Among 10 crystals that contain molybdenum, which reaches a Debye temperature of 442 K to within 10 K? LAMMPS 22 Jul 2025 calculations with EAM, one candidate at a time, will tell. For all candidates, the mean atomic mass is known in advance:

```
candidate	structure	mean atomic mass (u)
Pt5Mo	P-62m	179
Ta2W2Mo	I4mm	165
PtMo3	Pm-3n	121
W5Mo2	C2/m	159
TiMo3	Pm-3n	84
Au5Mo	P-3m1	180
TaW2Mo	P4/mmm	161
WMo3	C2/m	118
CoMo2	I4/mcm	84
TiMo	CsCl type	72
```

Among crystals that contain molybdenum, a higher mean atomic mass has mostly gone with a lower Debye temperature in earlier results, and the search uses this. We start with CoMo2 and obtain 495 K. The result is above the target. We move to a higher mean atomic mass and take PtMo3 (121 u), which gives 385 K. Since that is too low, WMo3, with a lower mean atomic mass of 118 u, is next. Result: 432 K. The crystal fits the target 442 K. The search is finished.